The question here is which strain along [11-20] under uniaxial stress sets the band gap of AlInAsP (P3m1) to 1.086 eV, within 0.010 eV, and we answer it with rSCAN calculations in GPAW. Before these calculations, the crystal structures are relaxed with PBE. The available settings are 0, +1.5, +3 and +4.5 %, and no others.

The search begins at +1.5 %, where the result is 1.026 eV. The value is too low. With only one run we cannot tell the direction, so we try 0 % as well and obtain 1.093 eV. This is close enough to the target of 1.086 eV, which ends the search after two runs.